**Searching crystals that contain germanium for a target band gap**

Using HSE06 in VASP, the band gap is calculated candidate by candidate until one of the 14 crystals that contain germanium comes within 0.200 eV of 0.987 eV. For the crystal structures, a prior relaxation with r2SCAN was used.

Known values of mean atomic mass for all candidates are listed here.

\begin{tabular}{lrr}
\hline
candidate & structure & mean atomic mass (u) \\
\hline
BaGe2 & CdI2 type & 94 \\
GeSn3O8 & Cmmm & 46 \\
ZrHf2GeO8 & P2 & 54 \\
HfSi2GeO8 & I-4m2 & 36 \\
CuPd2Ge & Heusler & 87 \\
Si7GeC8 & F-43m & 23 \\
Si6GeC5 & P31m & 25 \\
CuAgGeS3 & Cm & 57 \\
ZrHfGe2O8 & P422 & 45 \\
ScTaGe2O6 & Fm-3m & 47 \\
Si3Ge5 & Pm & 56 \\
Ca3GeS & Pnma & 45 \\
Ge3Pb & P-4m2 & 106 \\
CaCu2GeSe4 & I-42m & 69 \\
\hline
\end{tabular}

Earlier results for crystals that contain germanium show that those with a higher mean atomic mass mostly have a smaller band gap. This guides the choice of candidates. First in line is CuAgGeS3, with a band gap of 0.700 eV. That is too low, so a crystal with a lower mean atomic mass comes next: Si3Ge5, with 56 u. It gives 0.945 eV. This is the crystal that was looked for, so the search ends here.